The aim is to identify the pressure for which Al2SeS (P-6m2) exhibits a band gap of 0.969 eV within 0.020 eV. The calculations employ LDA as implemented in GPAW 26.7.0. The set of settings at which runs were possible comprises 0, 1, 2 and 4 GPa and no others.

A first calculation is made at 0 GPa, giving 1.108 eV. A result that is too high at the outermost setting leaves only one direction open. The subsequent run therefore used 2 GPa, for which the value was 0.879 eV. From a linear estimate through the last two points, the target is expected near 1.2 GPa. We therefore run at 1 GPa, the closest available setting, and obtain 0.973 eV. This falls within the tolerance, and the search is accordingly concluded.